# Selection from films that contain aluminium by electron affinity

From 11 films that contain aluminium, a crystal with an electron affinity of 2.53 eV, within 0.04 eV, is to be found. Candidates are calculated singly with WC in GPAW 26.7.0. Structures relaxed beforehand with PBE were used. From previous calculations, the band gap is available for each candidate. These values are given below.

```
candidate        crystal structure                    film  band gap (eV)
Al3AsP2(100)                  Imm2                  11.8 Å           1.11
Ga3AlN4(11-20)                P3m1                   4.8 Å           1.36
AlGaPN(11-20)                  R3m                   3.5 Å           2.40
AlInBiSb(11-20)                R3m                   9.2 Å           0.63
AlGa2Sb2As(100)               Imm2                   8.6 Å           0.52
Al3SbAs2(11-20)               P3m1                   4.2 Å           1.79
AlGa2P2N(100)                 Imm2                   7.3 Å           0.42
GaAlN2(11-20)                  R3m                   6.3 Å           1.98
AlGaSbP(11-20)                 R3m                   8.3 Å           0.95
Al2Ga3N5(110)                    –  8 Å, Al at the surface           1.45
LiAlO2(001)               P4_12_12                   9.4 Å           3.77
```

Earlier results for films that contain aluminium show that those with a larger band gap mostly have a smaller electron affinity. This is used to guide the choice of candidates.

The search starts with Al3SbAs2(11-20), for which 3.57 eV is obtained. The result is too high. LiAlO2(001), whose band gap is larger at 3.77 eV, follows and gives 2.55 eV. This matches 2.53 eV within the tolerance, so the search is concluded with this crystal.